# Share of Te replaced by S as a handle on the formation energy of SiSbTe3 (R-3)

The task is to find the share of Te replaced by S that brings the formation energy of SiSbTe3 (R-3) to -0.15 eV/atom, within 0.02 eV/atom, using rev-vdW-DF2 in VASP. The runs available to us cover 0, 33.3, 50, 83.3 and 100 %, and nothing in between.

Our first run is at 100 %, and it returns -0.50 eV/atom. Because the first run used an extreme setting and undershot, every remaining candidate lies on the same side. Next up is 83.3 %, and it comes out at -0.43 eV/atom. The last step helped, but only partly, so we push on to 50 % and get -0.28 eV/atom. If the change were linear, the target would be at about 21 %. Nearest to that is 33.3 %, and the run there gives -0.22 eV/atom. Drawing a straight line through these two points, the target falls at roughly 14 %. We go to 0 %, the closest setting we can use, and get -0.10 eV/atom. Neither 0 % nor 33.3 % gets within the tolerance, even though -0.15 eV/atom lies between their results and they are neighbouring settings. So no setting fits. 0 % is the nearer one at -0.10 eV/atom, and a straight-line estimate gives about 14 %.